**Which of the crystals of two elements has the wanted density**

The question is this. Which of 11 crystals of two elements has a density of 5.50 g/cm³, within 0.40 g/cm³? The density is calculated for one candidate at a time, with PBE in VASP. Each candidate is listed with its mean atomic mass, which is known beforehand.

| candidate | structure | mean atomic mass (u) |
|---|---|---|
| HfO2 | I4_1/amd | 70.2 |
| PtRh2 | R-3m | 133.6 |
| AuBi5 | P-1 | 207.0 |
| RhIr4 | Cmcm | 174.4 |
| V3F | R-3m | 43.0 |
| PdC3 | Im-3m | 35.6 |
| Si3Ge2 | Cmmm | 45.9 |
| HgH3 | I4/mmm | 50.9 |
| Ba2W3 | Pm-3m | 165.2 |
| PbO | Pca2_1 | 111.6 |
| La3N2 | Cmmm | 88.9 |

Earlier results for crystals of two elements show a pattern. Those with a higher mean atomic mass mostly have a higher density. This guides the choice of candidates.

First, PbO is calculated. Its density is 7.89 g/cm³. The result lies above the target. We therefore turn to a crystal with a lower mean atomic mass: La3N2, at 88.9 u. Its value is 5.68 g/cm³. This crystal meets the requirement, and the search ends.